Calculations with PBE in VASP were run one candidate at a time to find which of 14 films with (100) faces that contain molybdenum gives a density of states near the Fermi level of 1.117 states/eV per atom within 0.030 states/eV per atom.

Values of mean nearest-neighbour distance for all candidates, taken from previous calculations, were as follows.

```
candidate       crystal structure                     film  mean nearest-neighbour distance (Å)
WMoN2(100)                   Pnnm                    9.9 Å                               2.1240
NbW2Mo2(100)                 C2/m                    6.5 Å                               2.6448
Ta2NbMo3(100)                   –  10 Å, Nb at the surface                               2.6989
CoMoSi(100)                  Pnma                    9.1 Å                               2.3469
TiMo3CN(100)                 Imm2                    4.3 Å                               2.1016
NbMoSi4(100)                 Cmmm                    4.6 Å                               2.5195
Mo3B2(100)                 P4/mbm                   12.1 Å                               2.1389
NbMo(100)                    Cmmm                    8.1 Å                               2.6831
NbWMo(100)                   Fmm2                    4.8 Å                               2.5556
CrMoO4(100)                  Cmmm                    9.7 Å                               1.8917
CoNiMoSi6(100)               I4mm                    3.6 Å                               2.3206
TaNb2Mo2(100)                   –  13 Å, Ta at the surface                               2.7044
Ti2Mo2CN(100)                Imm2                    8.4 Å                               2.0200
TiMoN(100)                  I-4m2                    8.5 Å                               2.0510
```

Previous results for films with (100) faces that contain molybdenum had shown that a larger mean nearest-neighbour distance was mostly accompanied by a higher density of states near the Fermi level, and the next pick was based on this.

The initial candidate, TiMoN(100), yielded a density of states near the Fermi level of 0.752 states/eV per atom. Too low. The next candidate, CoMoSi(100), had a larger mean nearest-neighbour distance (2.3469 Å) and gave 1.041 states/eV per atom. A linear estimate from the last two results placed the target near a mean nearest-neighbour distance of 2.4247 Å. The closest remaining candidate, NbMoSi4(100) at 2.5195 Å, returned 0.680 states/eV per atom. NbMoSi4(100) did not follow the rule of thumb: its result moved away from the target. The mean nearest-neighbour distance alone was therefore not decisive, and further candidates were calculated. With the result too low, the search moved to a larger mean nearest-neighbour distance: Ta2NbMo3(100) (2.6989 Å), which gave 1.332 states/eV per atom. The last two results, joined by a straight line, indicated a mean nearest-neighbour distance of roughly 2.6397 Å. The next candidate was NbW2Mo2(100) (2.6448 Å), giving 0.999 states/eV per atom. A straight-line estimate through the two latest results pointed to a mean nearest-neighbour distance near 2.6640 Å. Among the candidates left, NbMo(100) (2.6831 Å) was closest. Its result was 1.131 states/eV per atom. The calculation for NbMo(100) gave 1.131 states/eV per atom, which met the target of 1.117 states/eV per atom. In total, six runs were needed.